At which biaxial strain in the (10-10) plane does the mean nearest-neighbour distance of Al2PN (P3m1) reach 2.0295 Å, within 0.0010 Å? To answer this, calculations with PBEsol in VASP are run at several settings. In answering it, we can draw only on calculations at -1.2, 0, +1.2 and +2.4 %, the settings at which runs are possible.

The search opens with a run at +2.4 %, and the result is 2.0363 Å.

The result up to this point is too high. It is known that stretching a crystal usually moves its atoms apart, so the setting has to be shifted accordingly, and with 0 % the calculation gives 2.0246 Å.

A straight line through the last two runs reaches the target at about +1.0 %. The nearest available setting is +1.2 %, and there the result is 2.0301 Å.

This lies within the tolerance of the target, so the search ends here.